## Ti2NbN3 (C2/m): setting the volume per atom by changing the biaxial strain in the (001) plane

For Ti2NbN3 (C2/m), the biaxial strain in the (001) plane is changed until the volume per atom is 9.389 Å³, within 0.020 Å³. All runs are done with PBEsol in VASP. Only the values -3, -2, -1 and 0 % can be sampled in the calculations.

At -2 %, the first run gives 9.499 Å³. The value is too high at this point. We moved to -3 %, since stretching a crystal usually gives it more volume. The new value is 9.392 Å³. This is within the tolerance of the target. The search ends here.